## SiGe (P3m1): setting the strain normal to the plane by biaxial strain in the (11-20) plane

The task: find the biaxial strain in the (11-20) plane at which the strain normal to the plane of SiGe (P3m1) comes to 1.01 %, within 0.20 %. The runs use MACE-MPA-0 in MACE 0.3.16. The choice of settings is fixed. Calculations can be done at -3, -1.5, +1.5 and +3 %, and at no other values.

Run one is at +3 %. It yields -1.66 %. We know that a crystal that is stretched in a plane usually gets thinner across it. The current value is too low. This points to +1.5 % as the next setting. The result is -0.87 %.

The linear estimate from the last two runs is -2.1 %. Nearest to that is -1.5 %, which gives 0.99 %. The result matches 1.01 % within the tolerance. We stop here.